The task is to find, among 16 crystals of space group Ima2, a crystal with a band gap of 5.061 eV within 0.200 eV. We use r2SCAN in GPAW and treat the candidates one by one.

Before any calculation, we have the mean atomic mass of every candidate, as follows.

| candidate | mean atomic mass (u) |
|---|---|
| PtSnSeS3 | 81.5 |
| HfSiO4 | 45.1 |
| In2TeS | 97.3 |
| TaWSi | 131.0 |
| MgSnTeSe | 87.4 |
| ZnSnN2 | 53.0 |
| SiGeO4 | 27.5 |
| In2Pb2O5 | 80.4 |
| WSnSeS3 | 79.6 |
| CdSnTeSe | 109.4 |
| TeSeO4 | 45.1 |
| FeGePb | 111.9 |
| In2AsP | 83.9 |
| FeSnPb | 127.3 |
| HfTaSi | 129.2 |
| SiGeC | 37.6 |

The choice of the next candidate follows a trend seen in earlier results for crystals of space group Ima2: a higher mean atomic mass mostly comes with a smaller band gap.

The search starts with HfTaSi. Its band gap is 0.000 eV. The value lies below the target. We therefore choose SiGeC, with a lower mean atomic mass of 37.6 u, and obtain 0.000 eV. This result is too low, so we turn to a crystal with a lower mean atomic mass: SiGeO4, whose mean atomic mass is 27.5 u. It gives 4.957 eV. Here the result agrees with the target of 5.061 eV, which identifies this crystal as the one sought.